Unnamed-code calculations with PBEsol guide the search. The target is a band gap of 1.04 eV for ZnGeP2 (I-42d), within 0.01 eV. We vary the shear strain between [100] and [001]. Only a fixed set of settings is available: 0, +1.12, +2.25 and +3.38 %.

We begin with 0 %. This gives 1.07 eV. The first run used a setting at one end of the range and gave a value that is too high. Only settings on one side remain. The next run therefore uses +2.25 %, which gives 0.97 eV. We draw a straight line through the last two results. It hits the target near +0.7 %. We run at +1.12 %, the closest setting, and get 1.04 eV. We are within the tolerance now, and the search stops after three runs.